The search described here concerns the strain along [001] under uniaxial stress at which the volume per atom of Ge5C3 (P-43m) attains 14.937 Å³, allowing a deviation of 0.010 Å³. It relies on calculations with PBE, run in GPAW. Only the settings -2, -1, 0, +1 and +2 % are accessible to calculation.

A first calculation is carried out at 0 % and returns 14.862 Å³. It is known that stretching a crystal usually gives it more volume. As the value at this stage is too low, the search proceeds to +2 %, which gives 15.011 Å³.

Drawing a straight line through the two most recent runs gives an estimate of about +1.0 %. Of the available settings, +1 % lies nearest, and the run there gives 14.933 Å³. The result is therefore close enough to the target of 14.937 Å³, and the search ends after three runs.